We look for the biaxial strain in the (0001) plane that gives TaNbC2 (P-6m2) a minimum optical phonon frequency of 131.76 cm⁻¹, within 0.70 cm⁻¹, using LDA calculations in VASP. Keep in mind that calculations are possible at -2.4, -1.6, -0.8 and 0 % only.

Starting at -2.4 %, the result is 140.09 cm⁻¹. Since the starting setting was an extreme one and its result came out too high, the search can only move in one direction. Trying -1.6 % gives 135.72 cm⁻¹. The last two runs, joined by a straight line, point to about -0.88 %. At -0.8 %, the nearest setting available, the result is 131.35 cm⁻¹. That is close enough to 131.76 cm⁻¹ to lie within the tolerance, so the search stops after three runs.